Search for a target Fermi velocity among crystals that contain antimony

The Fermi velocity of 9 crystals that contain antimony is calculated one candidate after another with r2SCAN+rVV10 in VASP, until one is within 0.30 ×10⁵ m/s of 9.01 ×10⁵ m/s. The crystal structures had been relaxed with rev-vdW-DF2 before these calculations.

For all candidates the mean atomic mass is known in advance. The values are:

```
candidate  structure  mean atomic mass (u)
CrSbCl          P3m1                  69.7
GaBSbN           R3m                  54.1
Mn2SbBr          R3m                  77.9
SiSbCl          P3m1                  61.8
AlGaSbN          R3m                  58.1
SiSbBr          P3m1                  76.6
VGe2Sb           R3m                  79.5
GaBSbP           R3m                  58.3
SiSbI           P3m1                  92.2
```

For crystals that contain antimony, earlier results indicate that the Fermi velocity is mostly lower when the mean atomic mass is higher. This rule guided the next choice.

For the first candidate, VGe2Sb, the result is 2.54 ×10⁵ m/s. Too low a value calls for a lower mean atomic mass. The next candidate, AlGaSbN with 58.1 u, gives 10.96 ×10⁵ m/s. A straight line through the last two results puts the target at a mean atomic mass of about 63.1 u. Of the crystals left, SiSbCl comes nearest, at 61.8 u, and gives 4.20 ×10⁵ m/s. A straight line through the last two results puts the target at a mean atomic mass of about 59.2 u. Of the candidates left, GaBSbP comes nearest, with 58.3 u, and it gives 9.41 ×10⁵ m/s. Based on the results and the rule used to guide the search, the crystal sought should have a mean atomic mass between 58.3 u and 61.8 u. None of the remaining candidates falls within these limits, so the search was stopped. The nearest value came from GaBSbP (9.41 ×10⁵ m/s).